The band gap of films that contain bromine: a search for a wanted value

Which of these 12 films that contain bromine has a band gap of 2.47 eV, within 0.10 eV? To find out, we calculate the band gap candidate by candidate, with PBEsol in GPAW 26.7.0. The following table gives the mean nearest-neighbour distance for each candidate, as obtained in earlier calculations.

```
candidate        crystal structure                               film  mean nearest-neighbour distance (Å)
CaCdAsBr(11-20)              P-6m2                              4.8 Å                               2.6806
CsBr(001)                rock salt                              3.6 Å                               3.6005
Cs2BrCl(11-20)                R-3m                              5.0 Å                               3.2849
Si2Ge2Br(010)                    –  13 Å, H-capped, Br at the surface                               2.3325
Cs2RbBr3(001)                    –            10 Å, Cs at the surface                               3.4223
Tl2BrCl(11-20)                R-3m                              4.5 Å                               2.9364
LiBr(10-10)               wurtzite                              7.2 Å                               2.4445
Rb2IBr(110)                 P4/mmm                              7.1 Å                               3.4402
CuAgBr2(11-20)                 R3m                              4.1 Å                               2.4058
PbBrF(100)                  P4/nmm                              6.2 Å                               2.6195
GaAgAsBr(010)                   Cc                              4.2 Å                               2.4400
Rb2SnBr6(111)                Fm-3m                             12.3 Å                               2.8396
```

Earlier results for films that contain bromine show that those with a larger mean nearest-neighbour distance mostly have a larger band gap. We use this to guide the choice of candidates.

We begin with CsBr(001), which gives 4.21 eV. We are above the target, and a crystal with a smaller mean nearest-neighbour distance comes next: Tl2BrCl(11-20), at 2.9364 Å. Its result is 3.55 eV. That lies above the target, so we look for a smaller mean nearest-neighbour distance. The choice is PbBrF(100), whose mean nearest-neighbour distance is 2.6195 Å, and the result is 2.52 eV. That matches the target of 2.47 eV, so this is the crystal we wanted, and the search is complete after three runs.